The aim is to find, among 8 crystals that contain phosphorus, one with a minimum direct gap of 0.67 eV (tolerance 0.04 eV). Candidates are calculated one by one using PBE in ABINIT. Geometry relaxation was done separately with PBEsol, and the resulting structures were used as they stood. The table below gives the known mean atomic mass for every candidate.

```
candidate	structure	mean atomic mass (u)
AlP	wurtzite	29.0
Al5SbP4	I-4	38.1
K3P	Fm-3m	37.1
Al5BiP4	I-4	46.8
AlIn2AsP2	P3m1	65.6
GaAlP2	R3m	39.7
AlBP2	R3m	24.9
AlIn3As3P	P3m1	78.4
```

For crystals that contain phosphorus, earlier results link a higher mean atomic mass to a smaller minimum direct gap in most cases, so candidates were chosen with this in mind.

Al5SbP4 is calculated first and gives 1.67 eV.

To bring the value down, a candidate with a higher mean atomic mass is needed. AlIn3As3P, whose mean atomic mass is 78.4 u, gives 0.30 eV.

On a linear estimate the target corresponds to a mean atomic mass of about 67.5 u. Among those left, AlIn2AsP2 lies closest with 65.6 u. Its result is 0.70 eV.

That matches 0.67 eV closely enough, so the search stops after three runs.